# Mg2Hg2Te3Se (Pmm2): setting the volume per atom by share of Hg replaced by Zn

Calculations in VASP 6.6.1 with PBE are used here. They should find the share of Hg replaced by Zn at which Mg2Hg2Te3Se (Pmm2) reaches a volume per atom of 31.004 Å³, within 0.200 Å³. Each run must use one of the listed settings. These are 0, 25, 50, 75 and 100 %.

At 50 %, the first run gives 31.871 Å³. The result is too high. One run says nothing about direction. So 0 % is tried. The result is 33.759 Å³.

Next comes a linear estimate. The last two runs point to about 73 %. At 75 %, the closest setting, the result is 31.015 Å³. The result matches 31.004 Å³ within the tolerance. We stop here.

For reference, every run is listed below in sequence.

```
share replaced (%)  volume per atom (Å³)
50                                31.871
0                                 33.759
75                                31.015
```